### Screening crystals of space group I4mm for a chosen elastic constant C44

Which of these 9 crystals of space group I4mm has an elastic constant C44 of 87.65 GPa? We accept anything within 6.00 GPa and check candidates one by one with PBEsol calculations in VASP. Each candidate's volume per atom is already known from earlier calculations, and the table collects them:

```
candidate  volume per atom (Å³)
Zr2NbCN2                   11.6
CdSnO2                     18.0
Ti2NbCN2                    9.9
BaGa3Pt                    21.3
Na2TlAgO2                  17.3
AlCoAg                     13.4
TiTaWC3                    10.4
ZrTiVN3                    10.1
CaLaAlO4                   11.9
```

Among crystals of space group I4mm, earlier results show that a larger volume per atom mostly comes with a lower elastic constant C44. This guides which candidate we try next. We begin with Ti2NbCN2. The calculation gives 162.11 GPa. The result exceeds the target. The next choice, AlCoAg, has a larger volume per atom of 13.4 Å³ and gives 87.21 GPa. So this crystal is the one we wanted, and we are done.